**Looking through crystals of space group R-3m that contain antimony for the right Fermi velocity**

To find which of 10 crystals of space group R-3m that contain antimony has a Fermi velocity within 0.2 ×10⁵ m/s of 7.7 ×10⁵ m/s, I calculated the candidates in turn with r2SCAN, using VASP 6.6.1. From earlier calculations, the volume per atom of each candidate is already known:

```
candidate  volume per atom (Å³)
InSb                      28.24
CuSbTe2                   25.63
GaAlSb2                   23.70
MgGeSb2                   24.93
Zn2SbBr                   23.57
AlSb                      22.58
HgSbSe2                   25.89
SrHfSb2                   30.08
AgSbTe2                   28.32
Cu2SbBr                   19.47
```

From what we already know about crystals of space group R-3m that contain antimony, a lower Fermi velocity usually comes with a larger volume per atom. That guided the next pick.

For HgSbSe2, my first calculation, I got 7.1 ×10⁵ m/s. Too low. Next I took MgGeSb2, whose volume per atom is smaller (24.93 Å³), and got 7.6 ×10⁵ m/s. That makes this the crystal I was after, matching 7.7 ×10⁵ m/s closely enough.